Using PBEsol in GPAW 26.7.0, we went through 9 films with (010) faces that contain silicon one candidate at a time, looking for one with a work function of 3.66 eV, within 0.04 eV. For reference, the table below lists the mean nearest-neighbour distance of each candidate, taken from earlier calculations.

| candidate | crystal structure | film | mean nearest-neighbour distance (Å) |
|---|---|---|---|
| TiNbSi4(010) | Amm2 | 3.5 Å | 2.47 |
| TaW2Si4Ge2(010) | Cm | 6.9 Å | 2.56 |
| Si3Ge4C(010) | Cm | 7.5 Å | 2.16 |
| TiSi(010) | Cmmm | 12.4 Å | 2.62 |
| NiPtSiGe(010) | P2_1/m | 7.0 Å | 2.30 |
| Zr3Ru2MoSi3(010) | Amm2 | 17.7 Å | 2.55 |
| Ti2VSi3(010) | Amm2 | 3.7 Å | 2.54 |
| WMoSi3Ge(010) | Amm2 | 9.1 Å | 2.53 |
| Ba2SiGe(010) | – | 8 Å, Si at the surface | 2.93 |

For films with (010) faces that contain silicon, earlier results indicate that the work function is mostly smaller where the mean nearest-neighbour distance is larger. We rely on this when choosing candidates.

We begin with Ba2SiGe(010), whose work function comes out at 3.11 eV.

To bring the result up, we pick a crystal with a smaller mean nearest-neighbour distance, namely TiSi(010) (2.62 Å), and obtain 3.65 eV.

This meets the target of 3.66 eV within the tolerance, so the search ends with this crystal.